The aim is to find which of 8 crystals that contain indium has a shear modulus of 31 GPa, within 1 GPa. The shear modulus is calculated for one candidate at a time with PET-MAD-S 1.6+D3(BJ) in UPET.

Values of volume per atom from earlier calculations are collected for all candidates in the following table.

```json
[
  {"candidate": "GaInAg2Te4", "structure": "I-4", "volume per atom (Å³)": 31.8},
  {"candidate": "GaInSeS", "structure": "R3m", "volume per atom (Å³)": 25.2},
  {"candidate": "Y6AlInN8", "structure": "C2/m", "volume per atom (Å³)": 13.4},
  {"candidate": "In4SbAsP2", "structure": "P-4m2", "volume per atom (Å³)": 28.1},
  {"candidate": "In3SbAsP", "structure": "Imm2", "volume per atom (Å³)": 29.1},
  {"candidate": "AlIn7As2P6", "structure": "C2", "volume per atom (Å³)": 25.3},
  {"candidate": "GaIn3TeSe3", "structure": "P3m1", "volume per atom (Å³)": 29.4},
  {"candidate": "Ga3In3Sb2As2P2", "structure": "Pmm2", "volume per atom (Å³)": 26.2}
]
```

The choice was guided by earlier results for crystals that contain indium, among which those with a larger volume per atom mostly have a lower shear modulus.

1. For the first candidate, In4SbAsP2, the result is 25 GPa.
2. The result is below the target, so we choose a crystal with a smaller volume per atom, namely Ga3In3Sb2As2P2 (26.2 Å³). It gives 30 GPa.

This crystal is therefore the one the search was looking for.